I went looking among 9 crystals of three elements for one with an effective hole mass of 0.66 mₑ (tolerance 0.07 mₑ), running VASP with PBE on one candidate after another.

I already had the band gap of every candidate from previous calculations, listed below.

```
candidate  structure  band gap (eV)
Ga5AsP4        I-4m2           1.24
HfSi5N8         R-3m           1.89
Zr3HfO8         Immm           3.60
Zn3CdS4         P3m1           1.50
Si3CO8          Cmmm           1.96
Li4AgCl5        R-3m           3.20
AlGaS3           R-3           1.38
Hf3TiS8         Pmm2           0.77
ZnGa2Se4       I-42m           1.00
```

For crystals of three elements, previous results suggest that a larger band gap tends to mean a larger effective hole mass, and I picked candidates accordingly.

1. I started with Li4AgCl5, whose effective hole mass came out at 2.87 mₑ.
2. Too high. Next I took ZnGa2Se4, whose band gap is smaller (1.00 eV), and got 0.28 mₑ.
3. From a linear estimate based on the last two results, the target should be near a band gap of 1.32 eV. The closest remaining candidate is AlGaS3, at 1.38 eV, which gave 0.64 mₑ.

AlGaS3 meets the target with 0.64 mₑ. It took three runs.